Among 12 crystals that contain zirconium, one with a formation energy of −0.676 eV/atom, within 0.100 eV/atom, was sought. Candidates were calculated one after another with PBEsol in VASP. The table below records the volume per atom of each candidate, taken from earlier calculations.

```
candidate          volume per atom (Å³)
Zr2GeSnO8 (Amm2)                   11.0
Zr3Hf (P6_3/mmc)                   22.2
Zr4Nb2C3N3 (Pm)                    11.7
ZrHfGe2S8 (P422)                   18.7
ZrHfSiSe6 (P3m1)                   20.8
LiMg14Zr (Amm2)                    22.1
Zr3HfC2N2 (Pmm2)                   12.2
ZrRh (CsCl type)                   17.2
Zr5Hf (P6/mmm)                     22.0
BaZrHfPbO6 (I-4)                   14.2
Mg4ZrGeO8 (C2/m)                   11.1
Zr3CN2 (P6_3/mmc)                  12.1
```

The choice of candidates followed a trend seen in earlier results for crystals that contain zirconium: where the volume per atom was larger, the formation energy was mostly higher as well. First, Zr4Nb2C3N3 was calculated. Its formation energy came out as −1.357 eV/atom. Below target, so the search moved to a larger volume per atom: BaZrHfPbO6 (14.2 Å³) gave −3.022 eV/atom. With BaZrHfPbO6 the result moved away from the target, contrary to the rule of thumb. More than the volume per atom was involved, so the search went on. Since the value fell short of the target, Zr3Hf was chosen for its larger volume per atom of 22.2 Å³. Its result was −0.002 eV/atom. Linear estimate of the volume per atom at the target: about 20.4 Å³. Nearest remaining candidate: ZrHfSiSe6 (20.8 Å³). Result: −0.644 eV/atom. This crystal met the target, so the search stopped here.